Finding the biaxial strain in its plane that gives GeS (single layer) a target ionisation energy

Using HSE06@PBE in GPAW 26.7.0, the biaxial strain in its plane was adjusted from run to run to bring the ionisation energy of GeS (single layer) to 5.614 eV, within 0.007 eV. Geometry relaxation was done separately with PBE, and the resulting structures were used as they stood. The available settings are limited to -0.75, 0, +0.75 and +1.5 %.

Starting at -0.75 %, the value obtained is 5.424 eV.

An undershoot at the very first run, which used the outermost setting, leaves a single direction open. Moving one step in that direction, to +0.75 %, gives 5.617 eV.

This meets the target within the tolerance, and the search finished after two runs.